## Search for an effective electron mass target among crystals that contain zinc

The task is to find, among 13 crystals that contain zinc, one with an effective electron mass within 0.010 mₑ of 0.173 mₑ. Each candidate requires a separate r2SCAN calculation in VASP 6.6.1.

The table lists the band gap of each candidate as obtained in earlier calculations.

<table>
<tr><th>candidate</th><th>structure</th><th>band gap (eV)</th></tr>
<tr><td>ZnCu2GeS4</td><td>Aem2</td><td>0.745</td></tr>
<tr><td>ZnCdSn2As2P2</td><td>P1</td><td>0.532</td></tr>
<tr><td>ZnAgPO4</td><td>I-4</td><td>2.126</td></tr>
<tr><td>Ca3ZnO4</td><td>P-6m2</td><td>2.538</td></tr>
<tr><td>Ca2ZnH6</td><td>I4/mmm</td><td>1.220</td></tr>
<tr><td>Zn4Cd4Te5Se3</td><td>Pm</td><td>1.043</td></tr>
<tr><td>MgZn2PbTe4</td><td>P-4m2</td><td>1.054</td></tr>
<tr><td>MgZn2SeS2</td><td>P3m1</td><td>2.273</td></tr>
<tr><td>ZnCdSeS</td><td>Pm</td><td>1.403</td></tr>
<tr><td>Zn4Te3Se</td><td>I-42m</td><td>1.703</td></tr>
<tr><td>Zn2SnF6</td><td>P-62m</td><td>3.166</td></tr>
<tr><td>MgZn4O5</td><td>I-4m2</td><td>1.544</td></tr>
<tr><td>ZnIn2TeSe3</td><td>Cm</td><td>1.101</td></tr>
</table>

Among crystals that contain zinc, a larger band gap has in earlier results mostly gone with a larger effective electron mass. The choice of candidates follows this rule.

Starting with ZnCdSn2As2P2, the calculated effective electron mass is 0.045 mₑ.

The value is below the target, which calls for a larger band gap. Ca2ZnH6, at 1.220 eV, gives 0.466 mₑ.

A straight line through the last two results puts the target at a band gap of about 0.741 eV. Of the crystals left, ZnCu2GeS4 comes nearest, with 0.745 eV, and gives 0.177 mₑ.

This crystal is the one sought, and the search ends after three runs.